**Finding the biaxial strain in the (100) plane that gives SnSiO4 (Cmmm) the required density**

The question is at which biaxial strain in the (100) plane the density of SnSiO4 (Cmmm) reaches 6.093 g/cm³, within 0.020 g/cm³. We answer it with rigid-ion Morse calculations in LAMMPS. Keep in mind that the calculations are available at -4.5, -3, -1.5 and 0 % and at no other settings.

At 0 %, the result is 5.787 g/cm³. The current value is too low, and stretching a crystal usually lowers its density. This points to -1.5 % as the next setting. The run gives 5.893 g/cm³. The last two runs suggest, by a straight line, a setting of about -4.3 %. At -4.5 %, the closest available, the result is 6.101 g/cm³. That meets the target within the tolerance, which ends the search after three runs.